This section finds the share of Sc replaced by Al that gives ScNi (CsCl type) a lattice parameter a of 4.31 Å, within 0.02 Å. All runs used PET-OMAD-S as implemented in UPET. Only 0, 33.3, 66.7 and 100 % are available as settings for the runs.

Starting at 100 %, we obtain 4.05 Å.

An extreme setting was tried first. It gave a value that was too low, which left settings on one side only. The second run, with 33.3 %, gave 4.30 Å. The target was 4.31 Å, and this result is within the tolerance. The search ended after two runs.